## Finding the pressure that gives HfTe2 (CdI2 type) a target basal-plane product of resistivity and mean free path

The task is to find the pressure that gives HfTe2 (CdI2 type) a basal-plane product of resistivity and mean free path of 17.997 ×10⁻¹⁶ Ω m², to within 0.500 ×10⁻¹⁶ Ω m². The runs use PBE+D3(BJ) in VASP 6.6.1. Calculations are available only at the following settings: 0, 2, 4, 6 and 8 GPa.

A first calculation at 0 GPa yields 25.584 ×10⁻¹⁶ Ω m². Starting at an extreme setting gave a value above the target. The remaining candidates therefore all lie on one side, and 4 GPa is tried next. The result is 18.313 ×10⁻¹⁶ Ω m². That falls within the tolerance, which ends the search. It took two runs in total.